Here, 12 crystals of space group P-1 are candidates. One of them should have a density of 6.021 g/cm³, within 0.500 g/cm³. The candidates are calculated one by one with PBEsol, using the unnamed plane-wave code.

The mean atomic mass is already known for each candidate. It is listed below.

```
candidate  mean atomic mass (u)
Na                        22.99
ScAl3N4                   22.74
CuWO4                     51.90
Hf                       178.49
Se                        78.97
Tl                       204.38
Nb                        92.91
Ru                       101.07
Al                        26.98
Rb                        85.47
Al2Ru                     51.68
C                         12.01
```

Earlier results for crystals of space group P-1 show that those with a higher mean atomic mass mostly have a higher density. This is used to guide the choice.

The search begins with CuWO4. It gives 7.822 g/cm³. This is too high. So a crystal with a lower mean atomic mass is taken next: Al, with 26.98 u. It gives 2.702 g/cm³. From a straight line through the last two results, about 43.13 u is expected for the mean atomic mass. Al2Ru is nearest among those left, with 51.68 u. It gives 6.263 g/cm³. With this crystal, the search is complete after three runs.